The mean nearest-neighbour distance of CdCl2 (R-3m) should come to 2.626 Å, within 0.001 Å. Runs with r2SCAN+D3(BJ) in GPAW 26.7.0 search for the biaxial strain in the (0001) plane that gives it. Calculations can be done at -1.5, -0.75, 0, +0.75 and +1.5 % and at no other settings.

The first run, at 0 %, gives 2.636 Å.

Stretching a crystal usually moves its atoms apart. With the current value too high, the next setting is -1.5 %, which yields 2.626 Å. With this result inside the tolerance, the search is complete.